### Finding the pressure that gives ZrTiSi2 (Pmm2) a target density

We look for the pressure at which ZrTiSi2 (Pmm2) has a density of 5.03 g/cm³, within 0.02 g/cm³, using r2SCAN calculations in VASP 6.6.1. Calculations are available only at the following settings: 0, 3, 6 and 9 GPa.

We start at 0 GPa and obtain 4.91 g/cm³. The value so far is too low. Since pressure raises the density, the next run moves to 3 GPa, which gives 5.04 g/cm³. The result is close enough to the target of 5.03 g/cm³, and the search stops here.